Dependence of the lattice parameter a of Ti3VO8 (C2/m) on the share of Ti replaced by Hf and choice of a working point

We look for the share of Ti replaced by Hf that brings the lattice parameter a of Ti3VO8 (C2/m) to 9.31 Å within 0.01 Å, calculating with PBEsol in Quantum ESPRESSO. We can perform runs at 0, 33.3, 66.7 and 100 %, but at no other settings.

A first calculation at 33.3 % returns 9.23 Å. The result falls short of the target. With only one run the direction is unclear, so 0 % is tried as a second point and gives 9.16 Å. The last two runs, joined by a straight line, point to roughly 71 %. The closest setting that can be used is 66.7 %, and it yields 9.31 Å. With this the target of 9.31 Å is met within the tolerance, and the search is complete.